Calculations with PBEsol, run in GPAW, were set up to find the share of Ni replaced by Co at which the density of states near the Fermi level of Ni4Si3Ge (Pm) reached 0.31 states/eV per atom, give or take 0.01 states/eV per atom. Only a fixed set of settings was available for the simulations: 0, 25, 50 and 75 %.

A first calculation at 0 % yielded 0.28 states/eV per atom. An extreme setting opened the search and produced a value below the target. The next step therefore went the only way left, to 25 %, where the result was 0.31 states/eV per atom. That settled it. The result lay within the tolerance, and two runs had been enough.